### Finding a suitable band gap among films that contain antimony

In this example we search 16 films that contain antimony for one with a band gap of 0.94 eV, within 0.04 eV. Each candidate's band gap is calculated in turn with PBE in VASP 6.6.1.

From earlier calculations we already know the mean nearest-neighbour distance of each candidate:

\begin{tabular}{lrrr}
\hline
candidate & crystal structure & film & mean nearest-neighbour distance (Å) \\
\hline
Al5SbAs3P(11-20) & R3m & 8.2 Å & 2.45 \\
Ga5Sb4As(100) & Imm2 & 8.7 Å & 2.60 \\
Al3Ga2Sb4As(100) & Imm2 & 4.3 Å & 2.59 \\
In3SbP2(010) & Imm2 & 13.1 Å & 2.62 \\
LaSbTe(100) & P4/nmm & 6.6 Å & 3.15 \\
CdSnSbP(11-20) & R3m & 8.7 Å & 2.59 \\
InNi4Sb(11-20) & P-6m2 & 8.6 Å & 2.54 \\
CdSnSb2(11-20) & – & 7 Å, Sb at the surface & 2.83 \\
SnSb(001) & rock salt & 15.5 Å & 3.00 \\
PdBiSb(100) & P-1 & 8.0 Å & 2.73 \\
Ga2SbP(11-20) & P3m1 & 8.3 Å & 2.43 \\
AlIn4SbP4(010) & Cm & 4.2 Å & 2.48 \\
Al6SbAs4P(010) & Cm & 12.3 Å & 2.45 \\
NiAuSb2(11-20) & P-3m1 & 8.4 Å & 2.59 \\
Ga5Sb2As3(100) & C2 & 14.1 Å & 2.55 \\
InBSbP(11-20) & P3m1 & 7.9 Å & 2.16 \\
\hline
\end{tabular}

In earlier results for films that contain antimony, the mean nearest-neighbour distance and the band gap mostly move in opposite directions, with a larger mean nearest-neighbour distance going with a smaller band gap. This tells us which candidate to pick.

Our first calculation is for Ga5Sb4As(100), and it gives 0.62 eV. The result is below the target, so the next candidate should have a smaller mean nearest-neighbour distance. We choose Al5SbAs3P(11-20), with 2.45 Å, and get 0.95 eV. This is close enough, so this crystal is our answer after two runs.